This search fixes the strain along [111] under uniaxial stress for which Zr3Sn (Fm-3m) reaches a maximum zone-centre phonon frequency without LO shift of 150.95 cm⁻¹, give or take 0.70 cm⁻¹. Calculations: SevenNet-0, SevenNet. We can run the calculations only at 0, +1.5, +3 and +4.5 %.

We begin with +1.5 %, which yields 145.07 cm⁻¹.

Too low so far, and the direction is unclear from a single run. We add a run at +3 %: 150.64 cm⁻¹.

The value is close enough to 150.95 cm⁻¹, so the search closes after two runs.